The question for GaInSb2 (R3m) is which strain along [11-20] under uniaxial stress gives a uniaxial stress of −1.329 GPa within 0.100 GPa. Runs with PBEsol in the unnamed plane-wave code settle it. The setting can take the values -2, -1, +1 and +2 %, and runs at intermediate settings are not possible.

Starting from +2 %, the calculation returns 1.140 GPa. So far the result is too high. It is known that more stretching needs more tensile stress. This points to −1 % as the next setting, which yields −0.629 GPa. A linear estimate from the last two runs puts the target near −2.2 %. We run at −2 %, the closest available setting, and obtain −1.315 GPa. With this, the target is met and the search is complete.

Table of runs to date, in the order performed:

\begin{tabular}{lr}
\hline
strain (\%) & uniaxial stress (GPa) \\
\hline
2 & 1.140 \\
-1 & -0.629 \\
-2 & -1.315 \\
\hline
\end{tabular}